Screening of crystals of two elements for a target minimum direct gap

Calculations with HSE06@PBE in GPAW are used to find, among 13 crystals of two elements, one with a minimum direct gap of 6.239 eV within 0.300 eV. Each calculation treats a single candidate. All calculations use structures relaxed beforehand with PBE. The table below gives the known mean atomic mass of every candidate.

```
candidate  structure  mean atomic mass (u)
PtO2            Pnnm                 75.69
SiO2             I-4                 20.03
Si9Sn             Cm                 37.15
Ta2O5           Pbam                 63.13
Cs2O            R-3m                 93.94
Te5Se             C2                119.50
Nb2O5         I4/mmm                 37.97
Al2O3            R-3                 20.39
NaO            P-62m                 19.49
LiBr       NiAs type                 43.42
ZnF2        fluorite                 34.46
LiCl        wurtzite                 21.20
Hf3N4          Fd-3m                 84.50
```

Among crystals of two elements, a higher mean atomic mass has mostly gone with a smaller minimum direct gap in earlier results, and the choice is made accordingly.

The first calculation, for Te5Se, yields a minimum direct gap of 0.666 eV. Being below the target, the result points to a crystal with a lower mean atomic mass. For LiBr, with 43.42 u, the calculation gives 6.010 eV. With this result the search among the crystals is complete, after two runs.